## Finding the biaxial strain in the (0001) plane that gives BaAlSiH (P3m1) a set minimum direct gap

Using PBE in FLEUR, we searched for the biaxial strain in the (0001) plane giving a minimum direct gap of 1.234 eV for BaAlSiH (P3m1), to within 0.008 eV. The geometries used here came from an earlier relaxation with PBEsol. The available runs covered -2.4, -1.6, -0.8 and 0 % and no other settings.

We started at 0 %, which gave 1.211 eV.

Because the first run, at an extreme setting, already gave a value that was too low, the search could only move in one direction. -1.6 % came next and gave 1.290 eV.

From a straight line through the last two points, the target lay at about -0.47 %. The run at -0.8 %, the nearest setting, gave 1.252 eV.

No available setting reached the target of 1.234 eV within the tolerance. It lay between the results for the neighbouring settings -0.8 % and 0 %, of which -0.8 % was closer at 1.252 eV. Drawing a straight line between the two gave about -0.45 %.